# Tuning SiCO4 (Cmmm) to a chosen lattice parameter c by varying the pressure

Using the unnamed code with PBEsol+D3(BJ)-ATM, we search for the pressure at which SiCO4 (Cmmm) has a lattice parameter c of 2.430 Å, to within 0.005 Å. Runs can be done at 0, 5, 10, 15 and 20 GPa, but not at any setting in between or beyond.

Our starting point is 15 GPa, which gives 2.465 Å. We are above the target, and with only one run we cannot say which way to go. Trying 5 GPa gives 2.439 Å. A straight line through the last two runs reaches the target at about 1.5 GPa. The nearest available setting is 0 GPa, which gives 2.416 Å. We stop here without a hit. The results for 0 GPa and 5 GPa bracket 2.430 Å, and no setting lies between these two. Neither is within the tolerance. The closer one is 5 GPa, giving 2.439 Å, and a straight-line estimate puts the target at about 3.0 GPa.